The aim is to find, among 9 crystals of three elements, a crystal whose longitudinal speed of sound is within 0.1 km/s of 4.4 km/s. Each candidate is calculated in turn with MACE-MPA-0 in MACE 0.3.16.

Each candidate's mean atomic mass, already known, is listed in the table.

```json
[
  {"candidate": "Li2AgP", "structure": "P6_3/mmc", "mean atomic mass (u)": 38.18},
  {"candidate": "MnGaCo2", "structure": "Heusler", "mean atomic mass (u)": 60.63},
  {"candidate": "Mg2Zn3O5", "structure": "Cm", "mean atomic mass (u)": 32.47},
  {"candidate": "NiPtRu2", "structure": "P4mm", "mean atomic mass (u)": 113.98},
  {"candidate": "HfWN", "structure": "P3m1", "mean atomic mass (u)": 125.45},
  {"candidate": "Pd4Bi3Sb", "structure": "P-6m2", "mean atomic mass (u)": 146.80},
  {"candidate": "Co2RhIr", "structure": "R-3m", "mean atomic mass (u)": 103.25},
  {"candidate": "In4As3N", "structure": "P-43m", "mean atomic mass (u)": 87.26},
  {"candidate": "Mo6SiAs", "structure": "Pm-3", "mean atomic mass (u)": 84.84}
]
```

Since earlier results for crystals of three elements show that a higher mean atomic mass mostly goes with a lower longitudinal speed of sound, the choice follows this trend.

We start with Pd4Bi3Sb, whose longitudinal speed of sound comes out as 3.3 km/s. Too low. The next candidate has a lower mean atomic mass: NiPtRu2, at 113.98 u, gives 5.4 km/s. From the last two results, a straight line suggests a mean atomic mass of about 129.61 u. HfWN, with 125.45 u, is nearest among the rest and gives 4.4 km/s. This result is within tolerance of the target, so this is the crystal sought.